I am looking for the biaxial strain in the (100) plane at which the density of CdHg4Te5 (I-4m2) comes to 7.29 g/cm³ (within 0.01 g/cm³), using PET-OMat-S+D3(BJ) in UPET 0.3.1. Runs are possible only at -1.5, -0.75, 0, +0.75 and +1.5 %, so the answer has to come from these settings.

My first calculation was at 0 %. The result is 7.35 g/cm³. The value so far was too high. Since stretching a crystal usually lowers its density, I moved to +1.5 %, on the side this points to, and obtained 7.22 g/cm³. On a linear estimate through the last two runs, the target lies at about +0.69 %. I used +0.75 %, the nearest available, and obtained 7.29 g/cm³. Since this is within the tolerance, no further runs were needed.

I have collected every run mentioned above in the following table, in the order in which I made them.

```
strain (%)  density (g/cm³)
0                      7.35
1.5                    7.22
0.75                   7.29
```